There are 10 crystals that contain titanium to choose from, and the aim is a formation energy of -0.51 eV/atom, within 0.04 eV/atom. Each candidate's formation energy is computed separately at the PBE+D3(BJ) level in GPAW 26.7.0.

For each candidate, the mean atomic mass is available beforehand, as shown below.

<table>
<tr><th>candidate</th><th>structure</th><th>mean atomic mass (u)</th></tr>
<tr><td>ZrHf2TiS8</td><td>C2/m</td><td>62.71</td></tr>
<tr><td>Ti2IBrN2</td><td>Pmm2</td><td>55.09</td></tr>
<tr><td>Zr2TiSnS8</td><td>P2/m</td><td>50.46</td></tr>
<tr><td>TiW2MoS8</td><td>P3m1</td><td>64.00</td></tr>
<tr><td>TiSn3Se4S4</td><td>P3m1</td><td>70.68</td></tr>
<tr><td>TiSn3Se8</td><td>P2/m</td><td>86.31</td></tr>
<tr><td>TiSn2Se3S3</td><td>P3m1</td><td>68.71</td></tr>
<tr><td>Ti2As3P2I3</td><td>Cm</td><td>76.31</td></tr>
<tr><td>TiSnSe2S2</td><td>Cm</td><td>64.77</td></tr>
<tr><td>TiW3Te3Se5</td><td>Pm</td><td>114.75</td></tr>
</table>

Which candidate to try is decided with reference to crystals that contain titanium, for which earlier work shows that a higher mean atomic mass is mostly accompanied by a higher formation energy.

Starting with TiW2MoS8, one obtains a formation energy of -1.05 eV/atom.

The next candidate, TiSn3Se8, has a higher mean atomic mass, namely 86.31 u, since the last result was too low. Its value is -0.51 eV/atom.

The result agrees with the target of -0.51 eV/atom to within the tolerance, so this crystal is the one required.